# Matching a set minimum direct gap within a group of crystals that contain magnesium

The search looks among 13 crystals that contain magnesium for one with a minimum direct gap of 1.172 eV, within 0.050 eV. Each candidate is calculated in turn with PBE in Quantum ESPRESSO 7.5.

Earlier calculations give the volume per atom of each candidate. The table below lists them.

```
candidate,structure,volume per atom (Å³)
MgSiAs2,Pna2_1,24.1
MgZnFeH6,F-43m,7.0
Mg2HgTe2Se,I-4m2,32.5
Mg3Zn5O8,Pm,12.3
Mg3Zn2CdSe6,P3m1,26.2
MgZn4O5,R-3m,10.0
MgAl2Se4,spinel,22.8
Mg2ZrSnO6,P4/mmm,13.5
Mg3Zn2O5,I4/mmm,9.8
KMgSb,P4/nmm,32.5
Mg2Cd2Te3Se,R3m,33.6
Mg3CdO4,Cm,13.3
MgSiSb2,Pna2_1,31.0
```

Among crystals that contain magnesium, a larger volume per atom mostly goes with a smaller minimum direct gap, according to earlier results. The search made use of this. First, Mg2Cd2Te3Se is tried. It gives a minimum direct gap of 0.694 eV. The result is too low. The next crystal, Mg3Zn2CdSe6, has a smaller volume per atom of 26.2 Å³. It yields 1.202 eV. This crystal is therefore the one sought.